At which share of S replaced by Se does the band gap of Li2SO4 (P2_1/c) come to 5.031 eV, within 0.020 eV? Calculations with r2SCAN, run in the unnamed plane-wave code, are used to find out. Runs can be carried out at 0, 25, 50, 75 and 100 %, and nowhere in between.

A first run at 0 % yields 6.932 eV. With the first result too high at an end of the range, only one side of the settings was left to try. Setting 25 % came next and yielded 5.584 eV. The last step went the right way but not far enough, so the next run is at 50 %. It gives 5.259 eV. A linear estimate from the last two runs puts the target at roughly 68 %. The closest setting available is 75 %, and it gives 5.076 eV. This moved towards the target but fell short. A run further on, at 100 %, gives 5.028 eV. The result is within the tolerance, and no further runs are needed.